The search covered 8 sheets that contain tantalum, and the aim was a work function of 5.388 eV, within 0.020 eV. The work function was obtained for each candidate in turn with PBEsol in SIESTA. Previous calculations supplied the mean nearest-neighbour distance of all candidates, which are set out in the following table.

```
candidate   mean nearest-neighbour distance (Å)
TaBiTe2Se2                                2.690
TaWS4                                     2.422
TaWSe4                                    2.567
TaSnSe4                                   2.619
TaWMo2Se8                                 2.556
TaMoSe4                                   2.568
Ta3Se5S                                   2.537
TaWTe4                                    2.756
```

Previous results had indicated that, among sheets that contain tantalum, a larger mean nearest-neighbour distance usually meant a smaller work function, and candidates were chosen with this in view.

The first candidate was TaWS4, whose work function came out at 5.970 eV. The value lay above the target. The next candidate therefore had a larger mean nearest-neighbour distance: TaSnSe4, with 2.619 Å, which gave 5.394 eV. This crystal matched the target, and the search was complete after two runs.